Among 8 crystals of four elements, a crystal with a formation energy within 0.09 eV/atom of -0.48 eV/atom is sought. Each candidate is calculated in turn with PBEsol, using SIESTA.

Earlier calculations give the volume per atom for every candidate, as shown in the following table.

| candidate | volume per atom (Å³) |
|---|---|
| AlGaHgTe4 (I-4) | 31.066 |
| Na4NiPdAs4 (C2/m) | 21.035 |
| TaNb5S4O4 (Pm) | 16.327 |
| ZrNiSiGe (Pm) | 15.422 |
| Li2GaPTe (P4/mmm) | 19.983 |
| BaSnSO2 (P4/mmm) | 18.208 |
| Sr2ZrHfO6 (P4/mmm) | 13.908 |
| Sr2VInO6 (P4/mmm) | 12.820 |

Since earlier results for crystals of four elements mostly pair a larger volume per atom with a higher formation energy, the candidates are chosen accordingly.

Starting with AlGaHgTe4, the result is -0.35 eV/atom.

The value is too high, so we turn to Li2GaPTe, whose volume per atom is smaller at 19.983 Å³. Its result is -0.48 eV/atom.

This crystal satisfies the tolerance and is the one looked for, and the search concludes after two runs.